For MgSiO3 (R-3), I searched for the biaxial strain in the (0001) plane that gives a mean nearest-neighbour distance of 1.8309 Å within 0.0030 Å, using calculations with r2SCAN in GPAW 26.7.0. My calculations are limited to the settings -3, -1.5, 0, +1.5 and +3 %.

I started at 0 % and got 1.8149 Å.

Because stretching a crystal usually moves its atoms apart, and my value was too low, I tried +3 % next and obtained 1.8470 Å.

A linear estimate from the last two runs put the target at about +1.5 %. I could not use that value exactly, so I ran +1.5 % instead and obtained 1.8306 Å.

Since this lies within the tolerance, I took it as the final result and stopped.